Question: at which biaxial strain in the (0001) plane does the Fermi velocity of Si2GeC (R3m) reach 5.80 ×10⁵ m/s, within 0.06 ×10⁵ m/s? Calculations with PBE in GPAW answer it. Runs are available only at -1, -0.5, 0, +0.5 and +1 %.

First run: 0 %, giving 6.06 ×10⁵ m/s. Too high. A second run at +1 % shows which way to go. It gives 5.54 ×10⁵ m/s. A straight line through the two latest runs meets the target at about +0.50 %. At +0.5 %, the nearest setting, the run gives 5.79 ×10⁵ m/s. That is close enough to 5.80 ×10⁵ m/s. Search done after three runs.